Calculations with PBEsol, run in Quantum ESPRESSO 7.5, are used to find the biaxial strain in the (11-20) plane that brings the bulk modulus of GaN (wurtzite) to 207.4 GPa, allowing 2.0 GPa either way. The choice is limited, as the calculations can be carried out only at -1.6, -0.8, 0, +0.8 and +1.6 %.

Starting at 0 %, we obtain 190.0 GPa. The value falls short of the target. With only one point, the direction is not yet clear, so we try +1.6 % next, which yields 171.6 GPa. Drawing a straight line through the two most recent results puts the target near -1.51 %. We run at -1.6 %, the closest setting on offer, and get 208.0 GPa. Close enough to the target of 207.4 GPa, that result ends the search.